### Search over biaxial strain in the (110) plane for a target density of Ti (fcc)

I wanted to find the biaxial strain in the (110) plane at which Ti (fcc) had a density of 4.38 g/cm³, to within 0.02 g/cm³, and ran EAM calculations in LAMMPS 22 Jul 2025 to find it. The calculations could only be run at -3, -1.5, 0, +1.5 and +3 %.

The first run, at 0 %, gave 4.45 g/cm³.

With the result too high, I used the fact that stretching a crystal usually lowers its density to pick the side of the next step. +1.5 % gave 4.37 g/cm³.

That was within the tolerance of the target, so the search stopped there.